This memo describes a search among 8 films that contain lead for one with an ionisation energy of 4.66 eV, within 0.07 eV. Candidates are calculated one by one with PBEsol in the unnamed plane-wave code.

For each candidate, the mean nearest-neighbour distance is already known from previous calculations and is listed below.

| candidate | crystal structure | film | mean nearest-neighbour distance (Å) |
|---|---|---|---|
| Pb3Te2S(100) | I4/mmm | 8.9 Å | 2.9250 |
| PbClF(100) | P4/nmm | 10.2 Å | 2.5890 |
| MoPbO4(001) | I4_1/a | 12.0 Å | 1.8942 |
| Ti3Pb2O8(110) | C2/m | 16.0 Å | 1.9568 |
| Pb4TeSe2S(110) | P4mm | 12.3 Å | 2.8425 |
| SnPbSe2(110) | – | 9 Å, Sn at the surface | 2.8143 |
| Sn2Pb3Te4Se(100) | I4mm | 4.5 Å | 2.9397 |
| CdPbTe2(11-20) | R-3m | 4.5 Å | 2.8296 |

Earlier results for films that contain lead show that those with a larger mean nearest-neighbour distance mostly have a lower ionisation energy. This guides the choice of the next candidate. The initial candidate is CdPbTe2(11-20), which gives 4.93 eV. Since the result exceeds the target, the next candidate should have a larger mean nearest-neighbour distance. This is Sn2Pb3Te4Se(100) (2.9397 Å), which gives 4.61 eV. This crystal matches the target of 4.66 eV within the tolerance. The search ends after two runs.